### A chosen band gap sought among crystals that contain sodium

Calculations with PBE0 in VASP 6.6.1, one candidate at a time, look for a band gap of 1.7 eV within 0.1 eV among 13 crystals that contain sodium. Before these calculations, all structures were relaxed with r2SCAN.

Candidates and their known mean atomic mass:

| candidate | mean atomic mass (u) |
|---|---|
| NaAgCl2 (P-3m1) | 50 |
| NaCNO (R3m) | 16 |
| NaCuH2S2 (Pm) | 25 |
| K2Na2I2O (I4/mmm) | 56 |
| NaMnBi (P4/nmm) | 96 |
| K4Na4ICl3O2 (Amm2) | 37 |
| NaPCO (R3m) | 20 |
| K2Na2IClO (I4mm) | 43 |
| Na3CrI6 (P-31c) | 88 |
| K4Na4I3ClO2 (Amm2) | 50 |
| Na3CrCl6 (P-31c) | 33 |
| Na4HgSb2 (R-3m) | 77 |
| NaAsCO (R3m) | 31 |

Previous results for crystals that contain sodium mostly pair a higher mean atomic mass with a smaller band gap, and candidates are chosen accordingly.

Starting with K2Na2I2O: band gap 3.4 eV. Above the target, so a higher mean atomic mass is tried next. Na3CrI6, at 88 u, gives 2.9 eV. The result is too high, which points to a higher mean atomic mass. The next candidate is therefore NaMnBi, with a mean atomic mass of 96 u, and it gives 1.8 eV. This crystal is the one looked for, and the search ends here.